Screening crystals of four elements for a particular minimum direct gap

One at a time, 12 crystals of four elements are examined with vdW-DF-cx in VASP to find a crystal whose minimum direct gap comes to 6.509 eV, within 0.200 eV. Before these calculations, the structures were relaxed with a different method, r2SCAN.

For each candidate, the mean atomic mass is available in advance, as shown here.

\begin{tabular}{lrr}
\hline
candidate & structure & mean atomic mass (u) \\
\hline
GaIn3Cd2O8 & R-3m & 54.79 \\
Zn2GaIn3O8 & R-3m & 48.07 \\
LaYAl2O6 & Imm2 & 37.78 \\
SrCa2P2O8 & R-3m & 27.52 \\
Ca2AlAgTe4 & I-42m & 90.68 \\
CsNaBeF4 & P6\_3 & 34.41 \\
Sc3Al2GaN6 & Amm2 & 28.55 \\
NaBeAgF4 & P6\_3 & 30.84 \\
Mg2GaIn3O8 & R-3m & 42.20 \\
GaCd2AgSe4 & I-42m & 89.79 \\
Sr3HfTiO7 & I4mm & 50.10 \\
KNaBeF4 & P6\_3 & 21.01 \\
\hline
\end{tabular}

In crystals of four elements, as earlier calculations show, a higher mean atomic mass mostly coincides with a smaller minimum direct gap. The search takes this tendency as its guide.

The first candidate is Mg2GaIn3O8, whose minimum direct gap comes out as 2.082 eV. The result falls short of the target, and the search turns to a lower mean atomic mass. The choice is KNaBeF4, at 21.01 u, which yields 6.462 eV. That matches the target of 6.509 eV, so this crystal is the one being looked for.